### Search for a target mean nearest-neighbour distance among crystals of space group Cm

Question: which of the 12 crystals of space group Cm has a mean nearest-neighbour distance of 2.639 Å, within 0.030 Å? I calculate the mean nearest-neighbour distance with PBEsol in VASP, one candidate at a time. The mean atomic mass of each candidate, known before the search:

| candidate | mean atomic mass (u) |
|---|---|
| WMo4As4P | 90 |
| YSc4In2N7 | 43 |
| Mg5Te3Se2 | 66 |
| Al4Cu4PdSn | 59 |
| Si8Sn3C | 49 |
| TaAl7CuW2 | 73 |
| Zn3Al3AsP2S3 | 43 |
| Al3Ga2InAs2P4 | 51 |
| B6As2PN3 | 24 |
| Pt6Te5S | 153 |
| CaNbVO6 | 31 |
| Si7Ge4Pb | 58 |

Among crystals of space group Cm, a higher mean atomic mass has mostly gone with a larger mean nearest-neighbour distance in earlier results, so I let the mean atomic mass guide my choice.

1. I start with Zn3Al3AsP2S3: 2.327 Å.
2. The result is too low. Next is TaAl7CuW2, with a mean atomic mass of 73 u, which is higher. It gives 2.626 Å.

This crystal meets the target of 2.639 Å, and the search is over.